This section seeks the strain along [0001] under uniaxial stress that brings the volume per atom of TaNb3Co8 (R3m) to 12.587 Å³, within 0.008 Å³. The calculations are done with PBE in VASP 6.6.1. Within this work, runs are possible at -0.8, 0, +0.8 and +1.6 % and at no other settings.

Starting at 0 %, the calculation gives 12.641 Å³.
It is known that stretching a crystal usually gives it more volume. With the present value too high, the next run therefore uses -0.8 %, which yields 12.591 Å³.
With this value inside the tolerance, the search is complete after two runs.